Among 9 films with (010) faces, which has an ionisation energy of 6.118 eV, within 0.050 eV? We calculate the ionisation energy for one candidate after another with PBEsol+D3 in SIESTA 5.4.2. Structural relaxation was carried out separately, with PBEsol, prior to these calculations. Earlier calculations give the following values of band gap for the candidates.

```
candidate,crystal structure,film,band gap (eV)
LiInF4(010),Pbcn,11.7 Å,3.072
MgCd3S4(010),P2_1/m,3.8 Å,1.363
Na2ZnSnO4(010),C2/m,6.3 Å,1.319
Si2GeN4(010),P2_1/m,5.9 Å,1.628
NaLiAl2Se4(010),C222_1,9.6 Å,1.141
CaPbF4(010),P2_1/m,5.6 Å,4.639
Al5As4P(010),Cm,8.0 Å,1.105
MgZnCd2S4(010),Cm,6.0 Å,2.664
LiC(010),Immm,21.7 Å,2.560
```

In earlier results for films with (010) faces, crystals with a larger band gap mostly have a higher ionisation energy. This rule, which applies to films with (010) faces, directs the search. The first run concerns Na2ZnSnO4(010) and gives 4.845 eV. The result is below target, so a larger band gap is called for. LiC(010) has 2.560 eV and comes out at 6.129 eV. The result meets the target of 6.118 eV, so this is the crystal that was looked for.